We look for the biaxial strain in the (0001) plane that brings the volume per atom of Si6Ge (R3m) to 21.1 Å³, allowing a deviation of 0.1 Å³. The runs are MACE-MPA-0 calculations carried out in MACE 0.3.16. Here the available settings are -1, 0, +1 and +2 %, and results exist for no others.

The first run, at 0 %, gives 20.8 Å³.

As the value we have is too low, we use the fact that stretching a crystal usually gives it more volume to decide where to go next. This points to +1 %, for which the calculation gives 21.1 Å³.

With this result inside the tolerance, the search is finished.